# The maximum zone-centre phonon frequency without LO shift of ZnBeGe2N4 (I-4) as a function of pressure: work so far

For ZnBeGe2N4 (I-4), the task is to tune the pressure until the maximum zone-centre phonon frequency without LO shift is 784.0 cm⁻¹, within 1.0 cm⁻¹. Each setting is calculated with r2SCAN in the unnamed plane-wave code. The calculations can be done at 0, 1.5, 3 and 4.5 GPa and at no other settings.

A first run at 3 GPa yields 777.5 cm⁻¹. The value is below the target. With only one point we cannot yet see the direction, so the next run was at 1.5 GPa, giving 771.1 cm⁻¹. The last two runs define a straight line that crosses the target at about 4.5 GPa. At 4.5 GPa, the closest setting we can use, the result is 783.7 cm⁻¹. The value is within the tolerance, and we stopped the search at this point, after three runs in total.